Which of the crystals that contain aluminium reaches a target minimum direct gap

Using PBEsol in SIESTA, we calculate the minimum direct gap of 12 crystals that contain aluminium one after another until one reaches 2.689 eV within 0.200 eV. The calculations start from structures relaxed with LDA.

The table collects the mean atomic mass of the candidates, which we know before starting.

| candidate | structure | mean atomic mass (u) |
|---|---|---|
| InAlN2 | P3m1 | 42 |
| Al2GaInO6 | P-3m1 | 33 |
| TaAlSi2O8 | I-4m2 | 33 |
| Sc3AlInN5 | R3m | 35 |
| AlB5N6 | Cm | 14 |
| AlGa4InN6 | Cm | 42 |
| LaYAl2O6 | P-3m1 | 38 |
| Lu2AlGaO6 | P-6m2 | 54 |
| Al2O3 | C2/m | 20 |
| Ga3AlN4 | P3m1 | 37 |
| Al3BAs4 | R3m | 49 |
| La2ScAlO6 | P4/mmm | 45 |

We rely on earlier results for crystals that contain aluminium, in which a higher mean atomic mass mostly accompanies a smaller minimum direct gap, to select among the candidates.

Starting with TaAlSi2O8, we find a minimum direct gap of 4.329 eV. To bring the value down, we select La2ScAlO6, whose mean atomic mass of 45 u is higher, and obtain 2.852 eV. This crystal meets the requirement, and no further candidates need checking.